## Screening crystals that contain germanium for a crystal with a given density

We want to find, among 8 crystals that contain germanium, one whose density is 6.466 g/cm³ to within 0.200 g/cm³. Each candidate is calculated in turn with PBEsol in GPAW. We already know the mean atomic mass of every candidate, as the table below shows.

| candidate | mean atomic mass (u) |
|---|---|
| SrGeS3 (R3m) | 51.3 |
| TaCo6Ge6 (P6/mmm) | 74.6 |
| GeC3O8 (C2) | 19.7 |
| ZrTi2Si2Ge (Cmmm) | 52.6 |
| Ge2Sn4Te3Se3 (P3m1) | 103.3 |
| V6SiGe (P-6m2) | 50.8 |
| CaLaPd4Ge4 (C2/m) | 89.5 |
| ZrHfGe2O6 (Pmm2) | 51.1 |

In earlier results for crystals that contain germanium, the mean atomic mass and the density mostly rise together, those with a higher mean atomic mass having a higher density. We follow this trend in choosing.

The search opens with TaCo6Ge6, whose density is 9.852 g/cm³. Being above the target, this points to a lower mean atomic mass, so we try V6SiGe at 50.8 u. It yields 6.423 g/cm³. It matches the target of 6.466 g/cm³, and the search stops with this crystal.